Tuning the minimum direct gap of GeSnO4 (single layer) by strain along a shortest lattice vector under uniaxial stress

The question is which strain along a shortest lattice vector under uniaxial stress brings the minimum direct gap of GeSnO4 (single layer) to 3.13 eV, within 0.01 eV. It is answered with PBEsol in VASP 6.6.1. The data set covers -1.6, -0.8, 0, +0.8 and +1.6 % and no other settings.

We start at 0 %. This gives 3.09 eV. The result is below the target. A second run at +1.6 % shows the direction. It gives 3.00 eV.

A linear estimate places the target at about -0.71 %. So the next run is at -0.8 %, which gives 3.13 eV. The run at -0.8 % gives 3.13 eV and meets the target of 3.13 eV. It took three runs in all.